The question to be answered is at which biaxial strain in the (010) plane the volume per atom of Au4GePbP4 (Amm2) reaches 21.7 Å³, within 0.1 Å³. It is answered by calculations with PET-OMat-S in UPET. It is assumed that runs are possible at 0, +0.75, +1.5 and +2.25 % and at no other settings.

At 0 %, the calculation yields 20.9 Å³. The next setting is fixed by the observation that stretching a crystal usually gives it more volume. As the present value is too low, the run is made at +1.5 %. It gives 21.4 Å³. Drawing a straight line through the two most recent results places the target at about +2.40 %. The calculation is carried out at +2.25 %, the setting closest to this, giving 21.7 Å³. This value is accepted, as it lies within the tolerance of the target.